Among 13 crystals that contain cadmium, one is sought whose band gap equals 2.109 eV to within 0.080 eV. Candidates are calculated one by one with PBEsol in Quantum ESPRESSO. For each candidate, the mean nearest-neighbour distance is already available from previous calculations.

| candidate | structure | mean nearest-neighbour distance (Å) |
|---|---|---|
| CaAlCd | P-62m | 2.9269 |
| ZnCd2Br4F2 | I4/mmm | 2.3209 |
| CdAg | Fd-3m | 2.8649 |
| Ta2Cd2O7 | Fd-3m | 2.0436 |
| CdZnS2 | P6_3mc | 2.3714 |
| Cd6SeS5 | P-3m1 | 2.7101 |
| ZnCd2S3 | I-4m2 | 2.4303 |
| CdSe2O5 | C2/c | 1.7755 |
| MgCdS2 | I-42d | 2.4640 |
| ZnCdHgSe3 | P3m1 | 2.5432 |
| Cd2SbBr | P3m1 | 2.7710 |
| Li2Cd2PN | R3m | 2.3268 |
| Zn4CdTe5 | R3m | 2.6429 |

Previous results for crystals that contain cadmium relate the two properties. Those with a larger mean nearest-neighbour distance mostly have a smaller band gap, and this directs the choice.

The first candidate is CdSe2O5. Its band gap comes out as 3.041 eV. The value lies above the target. Next comes Ta2Cd2O7, which has a larger mean nearest-neighbour distance, namely 2.0436 Å, and gives 2.037 eV. This is the crystal sought. The search ends after two runs.